The task is to find the strain along [100] under uniaxial stress that gives BiSI (Pnma) a density of 6.603 g/cm³. The result may differ from the target by 0.006 g/cm³. Each run uses r2SCAN+D3(BJ) in VASP 6.6.1. The only settings that can be computed are -4.5, -3, -1.5 and 0 %.

At 0 %, the first run gives 6.551 g/cm³. The current value is too low. From physics, stretching a crystal usually lowers its density. The search therefore moves to -3 %. This run gives 6.649 g/cm³. Drawing a straight line through the last two results gives about -1.6 % for the target. The nearest setting available is -1.5 %. It yields 6.605 g/cm³. That meets the target of 6.603 g/cm³. No further runs are needed.

The following table collects every run described so far. The rows follow the order of the calculations.

```
strain (%)  density (g/cm³)
0                     6.551
-3                    6.649
-1.5                  6.605
```